# A search for a given mean nearest-neighbour distance among crystals of space group P-3m1

The goal is a mean nearest-neighbour distance of 2.204 Å, within 0.050 Å. There are 17 crystals of space group P-3m1 to choose from, and each is calculated with PBE in the unnamed code only when needed. Below, the known mean atomic mass of each candidate is listed:

<table>
<tr><th>candidate</th><th>mean atomic mass (u)</th></tr>
<tr><td>BaSr2Ti3O9</td><td>40</td></tr>
<tr><td>LuScAl2O6</td><td>37</td></tr>
<tr><td>MgPb2Te2Se</td><td>129</td></tr>
<tr><td>LuInCu2O4</td><td>60</td></tr>
<tr><td>La2MgIn9</td><td>111</td></tr>
<tr><td>SrAl2GaSi</td><td>48</td></tr>
<tr><td>Ba3ZrRu2O9</td><td>57</td></tr>
<tr><td>Sn3Te2S</td><td>107</td></tr>
<tr><td>Rb2LiAu3</td><td>128</td></tr>
<tr><td>SrCd2Sb2</td><td>111</td></tr>
<tr><td>Ag3IBr2</td><td>102</td></tr>
<tr><td>Sr3ZrNb2O9</td><td>46</td></tr>
<tr><td>SrCd2P2</td><td>75</td></tr>
<tr><td>SrCd2As2</td><td>92</td></tr>
<tr><td>AgPtSn2</td><td>135</td></tr>
<tr><td>HgSnPb4S6</td><td>112</td></tr>
<tr><td>NbMnP2</td><td>52</td></tr>
</table>

To pick the next candidate, we use a trend seen in earlier results for crystals of space group P-3m1: a higher mean atomic mass mostly comes with a larger mean nearest-neighbour distance. We start with NbMnP2. Its mean nearest-neighbour distance comes out as 2.395 Å. Since the result is too high, we pick a crystal with a lower mean atomic mass, namely LuScAl2O6 (37 u), and get 1.937 Å. Next, a linear estimate from the last two results gives a mean atomic mass of about 46 u, so Sr3ZrNb2O9 (46 u) is calculated. It gives 2.205 Å. Since the result lies within the tolerance, the search is over and this crystal is the one sought.